# A target ionisation energy among films that contain arsenic

There are 10 films that contain arsenic to choose from. We want an ionisation energy of 4.814 eV, with a tolerance of 0.050 eV. GPAW computes one candidate at a time with PBE.

Each candidate's band gap was calculated before. The values are listed here.

```
candidate           crystal structure                     film  band gap (eV)
Li2Zn2AsP(11-20)                  R3m                    6.2 Å          0.746
K2PdAs2(100)                     Cmcm                    6.6 Å          0.484
Al3As2N(100)                    I-4m2                    9.4 Å          0.444
Al10Ga5Sb6As9(100)                  –  10 Å, Sb at the surface          0.370
AlGa3SbAs3(11-20)                P3m1                    4.1 Å          1.715
Ga3As2P(11-20)                   P3m1                    3.9 Å          1.748
Al2GaAsP2(010)                   Imm2                   17.6 Å          1.020
CdPb2As2(100)                  Cmc2_1                    9.0 Å          0.365
Al4SbAs2P(11-20)                    –   8 Å, Sb at the surface          0.968
B2AsN(010)                         Cm                    7.0 Å          0.499
```

For films that contain arsenic, band gaps and ionisation energies mostly rise together in earlier results. So a larger band gap points to a higher ionisation energy. The choice follows this rule.

Al2GaAsP2(010) is calculated first. Its ionisation energy is 5.317 eV.

Too high. The next candidate needs a smaller band gap. We take Al4SbAs2P(11-20), at 0.968 eV. The result is 5.170 eV.

This is too high. So a crystal with a smaller band gap comes next. That is Li2Zn2AsP(11-20), with a band gap of 0.746 eV. It gives 4.212 eV.

The search is complete, with no crystal found. The bounds on the band gap are 0.746 eV and 0.968 eV. They come from the results so far together with the guiding rule. Every untried candidate lies outside them. The closest result belongs to Al4SbAs2P(11-20), at 5.170 eV.